Selection from crystals of space group P4/nmm on the basis of maximum zone-centre phonon frequency without LO shift

The task is to find which of 10 crystals of space group P4/nmm has a maximum zone-centre phonon frequency without LO shift of 556 cm⁻¹, to within 10 cm⁻¹. The maximum zone-centre phonon frequency without LO shift is calculated for one candidate at a time with MACE-MPA-0 in MACE.

Previous calculations provide the volume per atom for each candidate, as follows.

```
candidate	volume per atom (Å³)
ThP2	21.6
WMoSi4	13.5
MoSiAs	15.5
TiVC	11.5
HfMoN2	11.2
TiTaN	12.7
NbCr2WN2	11.0
RbNaO	23.0
PdMoGe	15.8
ScInN2	12.3
```

For crystals of space group P4/nmm, previous results indicate that the maximum zone-centre phonon frequency without LO shift is mostly lower where the volume per atom is larger. The choice of the next candidate follows this trend.

1. HfMoN2 was calculated first and gives 539 cm⁻¹.
2. Next comes NbCr2WN2, chosen for its smaller volume per atom of 11.0 Å³ because the last result was too low, and it yields 560 cm⁻¹.

This crystal meets the requirement, and no further candidates need checking.